Using HSE12s in the unnamed plane-wave code, we look for the strain along [1-100] under uniaxial stress at which the mean nearest-neighbour distance of Bi (R-3m) comes to 3.0552 Å, with a tolerance of 0.0007 Å. We can only run the calculations at -1.5, 0, +1.5 and +3 %.

We begin with a run at +3 %, which gives 3.0568 Å. The current value is too high, and stretching a crystal usually moves its atoms apart. The next setting is therefore 0 %. It returns 3.0548 Å. This meets the target of 3.0552 Å within the tolerance, and the search finishes after two runs. If we interpolate between the runs, we find that exactly 3.0552 Å lies at about +0.60 %.